### Screening crystals that contain arsenic for a target minimum direct gap

Which of 9 crystals that contain arsenic has a minimum direct gap of 1.389 eV, within 0.050 eV? We calculate the minimum direct gap with PBE in VASP, one candidate at a time.

Earlier calculations provide the mean nearest-neighbour distance of all candidates, listed here.

| candidate | structure | mean nearest-neighbour distance (Å) |
|---|---|---|
| AuAsO2 | R-3m | 2.096 |
| SbAsTe2S | C2/m | 2.698 |
| ScInAsN | P3m1 | 2.305 |
| Al3Ga2As3P2 | Cm | 2.418 |
| GaB2As3 | Imm2 | 2.153 |
| Mg2AsI | P3m1 | 2.720 |
| AgBiAsI | P3m1 | 2.931 |
| TaAsO4 | Cmcm | 1.894 |
| Al5Sb2As3 | C2 | 2.530 |

Among crystals that contain arsenic, a larger mean nearest-neighbour distance has mostly gone with a smaller minimum direct gap in earlier results. This guides which candidate to try next.

1. Al3Ga2As3P2 is the first candidate. Its result is 1.528 eV.
2. The result lies above the target, so we pick Al5Sb2As3, whose mean nearest-neighbour distance of 2.530 Å is larger. Its result is 1.409 eV.

The result is within the tolerance, so this is the crystal we were looking for.